We search 14 crystals of three elements for a crystal whose elastic constant C33 is 566 GPa to within 20 GPa. Each candidate is calculated separately with PBEsol, using Quantum ESPRESSO 7.5.

The following table collects the volume per atom of the candidates, as obtained in earlier calculations.

```
candidate  structure  volume per atom (Å³)
LiNbO3          P6_3                  9.87
CdCO3           R-3c                 11.48
BaIF          P4/nmm                 28.01
Cd4TeS3         P3m1                 27.00
KMgSb         P4/nmm                 30.92
CaAs2C          R-3m                 29.32
Al2NiRu       P4/mmm                 12.51
MgHgTe2       P6_3mc                 34.03
LaTeF         P4/nmm                 22.72
MgHgO2          P3m1                 14.37
AlGa2N3        P-3m1                  9.04
Co3IrSi4          R3                 11.27
Si4SnC5          I-4                 11.25
Y2InN3         P-3m1                 13.66
```

For crystals of three elements, earlier results suggest that the elastic constant C33 is mostly lower where the volume per atom is larger. We use this as a guide. The first candidate is CaAs2C, and its elastic constant C33 comes out as 61 GPa. Since the result is below the target, the next candidate should have a smaller volume per atom. We choose AlGa2N3 (9.04 Å³), which gives 565 GPa. The result is within the tolerance, so this is the crystal we were looking for.